Setting the band gap of Mg2VInO6 (Cc) by variation of biaxial strain in the (001) plane

The aim was to find the biaxial strain in the (001) plane at which the band gap of Mg2VInO6 (Cc) reached 1.965 eV, within 0.020 eV. This was determined by calculations with WC in SIESTA 5.4.2. These calculations were performed on structures relaxed in advance with r2SCAN. Runs were possible only at the following settings: 0, +1, +2 and +3 %.

Starting at 0 %, the calculation gave a value of 2.182 eV.

Because the opening run sat at an extreme of the range and its result exceeded the target, the search continued from the one side left open. Setting +2 % was tried next and yielded 1.962 eV.

The value was within the tolerance, so the search concluded after two runs.

Interpolated between the runs, a value of exactly 1.965 eV corresponded to about +1.97 %.